## Which of the crystals of space group P3m1 has the effective electron mass I want?

My aim was a crystal with an effective electron mass of 0.201 mₑ, within 0.010 mₑ, chosen from 11 crystals of space group P3m1. I calculated each candidate's effective electron mass in turn with r2SCAN+D4 in VASP 6.6.1. I started from earlier calculations, which provide the minimum direct gap of every candidate, as listed below.

```
candidate,minimum direct gap (eV)
Al2SbAs,0.786
Al2SbP,0.730
Al4TeSeS2,1.834
MgZn3Se4,2.096
In4TeSeS2,0.664
Zn2BrN,0.436
Ga4TeSeS2,0.867
MgZn3Te4,1.897
MgZn3S4,2.922
NaInCl4,0.829
Zn2IN,0.573
```

Earlier results offer a useful hint for crystals of space group P3m1. Those with a larger minimum direct gap mostly also have a larger effective electron mass, so I chose with that in mind. The search opens with Al4TeSeS2, whose effective electron mass turns out to be 0.496 mₑ. That is too high, so next comes a crystal with a smaller minimum direct gap: Zn2BrN, with 0.436 eV. It gives 0.108 mₑ. By a straight line through the last two points, the target should lie at a minimum direct gap near 0.771 eV. I chose Al2SbAs (0.786 eV) and got 0.137 mₑ. Since the value is too low, I chose Ga4TeSeS2, with a minimum direct gap of 0.867 eV, which is larger. The result is 0.199 mₑ. This crystal fits the target of 0.201 mₑ, and I stopped there after four runs.